To find the biaxial strain in the (0001) plane for which the minimum direct gap of NaS (P-62m) is 1.694 eV (within 0.007 eV), I ran a series of PBE+D3(BJ) calculations in GPAW. Before these calculations, I relaxed all structures with PBE. Only 0, +0.8, +1.6 and +2.4 % can be used as settings.

I started at 0 %, which gives 1.675 eV.

The value from the first run, taken at an end of the range, was too low. The settings left to try all lie on the same side of it. Of these, +0.8 % is next, with a result of 1.709 eV.

No available setting meets the tolerance. The target of 1.694 eV lies between the results for 0 % and +0.8 %, which are neighbouring settings, but neither is close enough. The closer of the two is +0.8 %, with 1.709 eV. A straight line between the two results reaches the target at about +0.45 %.